We calculate the density of 12 crystals of space group R-3m with SevenNet-l3i5 in SevenNet 0.13.0, one candidate at a time, until one comes within 0.400 g/cm³ of 4.793 g/cm³. We already have the mean atomic mass of all candidates. Here it is:

```
candidate	mean atomic mass (u)
Hf3Ge3N8	61.82
NiIr4	165.51
AgAuO2	84.21
Zr3N2	60.34
Li3AgH4F8	17.79
ScAlSiO	29.01
Hf2Ta3C5	95.99
TaNb3N4	64.46
Ti8C5	34.08
CdSnS2	73.81
AlAgTe2	97.51
Y2ScInN4	49.20
```

Earlier results for crystals of space group R-3m show that those with a higher mean atomic mass mostly have a higher density. This guides which candidate to try next.

For Hf2Ta3C5, the first candidate, we get 13.589 g/cm³.

We need to come down, so we try ScAlSiO, whose mean atomic mass of 29.01 u is lower. The calculation gives 3.001 g/cm³.

Going by a straight line through the last two points, the target should sit at a mean atomic mass of about 40.35 u. The best match still available is Ti8C5, with 34.08 u. Its result is 4.539 g/cm³.

This crystal meets the target within the tolerance. The search took three runs in total.